This section locates the share of N replaced by P at which the calculated density of AlN (wurtzite) equals 2.77 g/cm³, within 0.09 g/cm³. All runs use PBE in ABINIT. Runs can be carried out only at 0, 16.7, 66.7, 83.3 and 100 %, with no intermediate settings.

Starting from 83.3 %, the calculation gives 2.45 g/cm³. This is too low, and one run does not show which direction raises it. A second run at 66.7 % gives 2.61 g/cm³. The change was in the right direction but too small. Moving further, to 16.7 %, yields 3.05 g/cm³. No available setting meets the tolerance. The target 2.77 g/cm³ falls between the results for 16.7 % and 66.7 %, of which 66.7 % comes closest at 2.61 g/cm³, and a straight line between them reaches the target near 49 %.